Which of the crystals that contain phosphorus comes closest to the wanted mean nearest-neighbour distance

The goal is a crystal with a mean nearest-neighbour distance of 2.440 Å, within 0.020 Å, from among 12 crystals that contain phosphorus. Each candidate is computed separately using LDA in GPAW. The table gives the known mean atomic mass for every candidate.

\begin{tabular}{lr}
\hline
candidate & mean atomic mass (u) \\
\hline
Al3SbP2 (P3m1) & 44.11 \\
TiPI (P3m1) & 68.58 \\
IrPS (Pmn2\_1) & 85.08 \\
ZnCdGe2P4 (I-4) & 55.87 \\
Ba3SrLi4P4 (C2/m) & 54.27 \\
Zn2PH (P-6m2) & 40.69 \\
NaSnP (P6\_3mc) & 57.56 \\
AlGa2P2N (I-4m2) & 40.40 \\
Al2SbP (P-4m2) & 51.67 \\
Al3P2N (P3m1) & 26.15 \\
AlIn2P3 (P3m1) & 58.26 \\
Al4SbAsP2 (Pmm2) & 45.82 \\
\hline
\end{tabular}

In earlier results for crystals that contain phosphorus, the mean atomic mass and the mean nearest-neighbour distance mostly rise together: a higher mean atomic mass comes with a larger mean nearest-neighbour distance. The search uses this.

The first candidate is Zn2PH. Its mean nearest-neighbour distance comes out as 2.259 Å.

To raise the value, a candidate with a higher mean atomic mass is taken: Ba3SrLi4P4, at 54.27 u. The result is 2.767 Å.

A linear estimate places the target at a mean atomic mass of about 45.53 u. Among those not yet calculated, Al4SbAsP2 comes closest with 45.82 u. It yields 2.416 Å.

The value lies below the target. Next comes Al2SbP, which has a higher mean atomic mass, namely 51.67 u, and gives 2.453 Å.

The result matches the target of 2.440 Å within the tolerance. This crystal is the one looked for.